The search concerns TaNbVCN2 (Amm2): which biaxial strain in the (010) plane gives a mean nearest-neighbour distance of 2.0689 Å, within 0.0010 Å? It is carried out with r2SCAN in VASP 6.6.1. Calculations are possible at -3, -1.5, 0, +1.5 and +3 % and at no other setting.

First, +3 % is tried, giving 2.0741 Å. So far the result is too high. It is known that stretching a crystal usually moves its atoms apart. The next setting was therefore 0 %, which gave 2.0695 Å. This is close enough to the target. The search was completed in two runs.